### Screening crystals of space group R3 that contain oxygen for a given minimum optical phonon frequency

Which of 12 crystals of space group R3 that contain oxygen has a minimum optical phonon frequency of 118 cm⁻¹, within 4 cm⁻¹? The minimum optical phonon frequency is calculated with PET-OMat-S in UPET, one candidate at a time.

The following table lists the bulk modulus of the candidates. All values come from earlier calculations.

```
candidate   bulk modulus (GPa)
ScFe2RuO6                  187
Li2IrOsO6                  155
Co3TeO6                    146
VIn3O6                     160
ScFe2BiO6                  137
TiIn3O6                    134
WGe3Pb3O12                  27
ScAlFe2O6                  189
HfFe2PbO6                  131
CrCuGe2O6                  156
Sc2AlBiO6                  159
ScAl2BiO6                  159
```

The choice follows a trend seen in earlier results for crystals of space group R3 that contain oxygen. Those with a higher bulk modulus mostly have a higher minimum optical phonon frequency. ScFe2RuO6 is calculated first. It gives 172 cm⁻¹. The result is too high. We turn to a lower bulk modulus and choose HfFe2PbO6 (131 GPa). It yields 77 cm⁻¹. From the last two results, a linear estimate gives a bulk modulus of about 155 GPa. Among the remaining crystals, Li2IrOsO6 is nearest, at 155 GPa. The calculation gives 150 cm⁻¹. A linear estimate from the last two results points to a bulk modulus near 144 GPa. The closest remaining candidate is Co3TeO6 (146 GPa). Its result is 122 cm⁻¹. This meets the target of 118 cm⁻¹, so the search ends here.